# Finding the share of Cl replaced by I that gives NaCl (rock salt) the wanted transverse speed of sound

For NaCl (rock salt) I looked for the share of Cl replaced by I that gives a transverse speed of sound of 2.19 km/s, accepting a deviation of up to 0.05 km/s. The calculations were done with PBE in VASP. For this check, calculations are possible at 0, 25, 75 and 100 % only, and I cannot add intermediate settings.

My first setting was 75 %, which gives 1.69 km/s.
That is too low, and one run does not tell me which direction to go, so I tried 25 % next. It gives 2.16 km/s.
The result is within tolerance of the target, so no further runs are needed. Total: two runs.